We ask at which strain along [001] under uniaxial stress the maximum zone-centre phonon frequency without LO shift of Cu2O (Pn-3m) reaches 707.4 cm⁻¹ within 0.7 cm⁻¹, and answer this with rigid-ion Morse calculations in LAMMPS. We compute this quantity only at 0, +0.5, +1 and +1.5 %.

The search begins at +1.5 %, which yields 715.9 cm⁻¹.

The search starts at one end of the range, where the value turns out too high. The remaining settings all lie on one side, and the run with +1 % returns 712.7 cm⁻¹.

The straight line through the two most recent points crosses the target at roughly +0.17 %. Running at 0 %, as close as the settings allow, gives 706.0 cm⁻¹.

Since the results at 0 % and +1 % bracket the target, we choose +0.5 %, between them, and obtain 709.6 cm⁻¹.

Neither 0 % nor +0.5 % yields a result within the tolerance, although the target of 707.4 cm⁻¹ lies between them. We report 0 % as the closest, with 706.0 cm⁻¹, and a straight line through both results meets the target at about +0.19 %.